## Adjusting the pressure to reach a required density of Ta4NbC5 (I4/mmm)

The question is at which pressure the density of Ta4NbC5 (I4/mmm) reaches 13.455 g/cm³, within 0.020 g/cm³. This is answered by calculations with PET-OMAD-S in UPET 0.3.1. Only a fixed set of settings can be used for the runs, namely 0, 2, 4 and 8 GPa.

The first run, at 0 GPa, gives 13.289 g/cm³. The value so far is too low. Since pressure raises the density, the next run uses 2 GPa, which gives 13.375 g/cm³. The linear estimate based on the last two points is about 3.9 GPa. Since 4 GPa is the nearest setting that can be used, it was run next and yields 13.461 g/cm³. That lies within the tolerance, and no further runs were needed.

A summary of all runs, in the order of execution, is given here.

| pressure (GPa) | density (g/cm³) |
|---|---|
| 0 | 13.289 |
| 2 | 13.375 |
| 4 | 13.461 |